Target volume per atom of InAs (wurtzite) and the biaxial strain in the (11-20) plane that yields it

For InAs (wurtzite), we vary the biaxial strain in the (11-20) plane until the volume per atom matches 27.49 Å³ within 0.08 Å³. All runs use LDA in VASP. The available settings are limited to -2.4, -1.2, 0, +1.2 and +2.4 %.

A first run at -1.2 % gives a value of 27.11 Å³. So far the result is too low. From physics, stretching a crystal usually gives it more volume. This points to 0 %, and the run gives 27.49 Å³. This value is within the tolerance, which ends the search.